Target: an electron affinity of 6.11 eV, within 0.20 eV, among 8 films with (100) faces that contain oxygen. Each candidate is calculated with r2SCAN in GPAW, one after the other. A prior relaxation with PBEsol provided the crystal structures for these calculations.

Values of the band gap, known from earlier calculations, are available for every candidate:

```
candidate     crystal structure                   film  band gap (eV)
NbCrO4(100)               I-4m2                  7.7 Å           1.12
HfTiO4(100)               I-4m2                  5.8 Å           3.05
ZrO2(100)                     –  7 Å, O at the surface           3.96
TiGeO4(100)                Cmmm                  9.6 Å           1.53
HfO2(100)              P4_2/nmc                 10.7 Å           4.29
GeO2(100)                rutile                 11.1 Å           2.67
MgAs2O6(100)           P4_2/mnm                  6.7 Å           2.71
Ga2O3(100)                 C2/m                 17.9 Å           2.91
```

In films with (100) faces that contain oxygen, the electron affinity is mostly smaller when the band gap is larger, as earlier results show. The search uses this trend to pick candidates.

For TiGeO4(100), the first candidate, the result is 6.34 eV.

Too high. The next candidate, GeO2(100), has a larger band gap of 2.67 eV and gives 6.16 eV.

With this value inside the tolerance, the crystal is the one sought, and the workflow finishes after two runs.